Task: among 15 crystals that contain selenium, find one with a density of 6.589 g/cm³, within 0.100 g/cm³. Each candidate is calculated in turn with PBE in VASP 6.6.1.

For every candidate, the mean atomic mass is already available:

| candidate | structure | mean atomic mass (u) |
|---|---|---|
| K6TaNbSe16 | C2 | 73.83 |
| Sc2PbSe4 | Pnma | 87.57 |
| Fe3Se2S | P-3m1 | 59.59 |
| Ir3TeSe5 | Cm | 122.12 |
| Mg3SnSe4 | Pm-3m | 63.44 |
| Ba2ZrHfSe6 | P-3m1 | 101.82 |
| Rb4MoSe4 | P-43m | 83.75 |
| Rb5CuSe3 | P-62m | 80.87 |
| Cd3TeSeS | Cm | 95.98 |
| TiSnSe4 | I-4 | 80.41 |
| ScGaAu2Se4 | P-3m1 | 103.06 |
| Mg5Te2SeS2 | I-4m2 | 51.98 |
| Ge5Se3S2 | R-3m | 66.42 |
| Cu5TeSe2S2 | R3m | 66.74 |
| La2ZnNiSe6 | R-3 | 87.57 |

The rule for crystals that contain selenium is simple. A higher mean atomic mass mostly comes with a higher density. So mean atomic mass guides the search. We begin with Mg3SnSe4 and get 4.593 g/cm³. This is too low, so we need a higher mean atomic mass. Rb4MoSe4 has 83.75 u. Its result is 3.621 g/cm³. This is further from the target, not closer. So the mean atomic mass is not the only factor. We go on with the search after Rb4MoSe4. Since the value is too low, a higher mean atomic mass is looked for. Ir3TeSe5 (122.12 u) is chosen and gives 9.723 g/cm³. Draw a straight line through the last two results. It meets the target at a mean atomic mass of about 102.41 u. So we try Ba2ZrHfSe6, whose mean atomic mass is 101.82 u. It gives 5.815 g/cm³. A linear estimate from the last two results gives a mean atomic mass of about 105.84 u. The closest remaining candidate is ScGaAu2Se4 (103.06 u). Its result is 6.633 g/cm³. This is the crystal we were looking for.